Runs with PBE in GPAW 26.7.0 were made to find the pressure at which BaCaZr2O6 (P4/mmm) had a density of 5.335 g/cm³, within 0.010 g/cm³. The set of settings at which runs could be made was restricted to 0, 2, 4 and 8 GPa.

At 0 GPa, the first run gave 5.200 g/cm³. Because pressure raises the density, a result that was too low indicated which side to search next. The workflow ran 4 GPa and obtained 5.331 g/cm³. The tolerance was met at this point, and the search ended.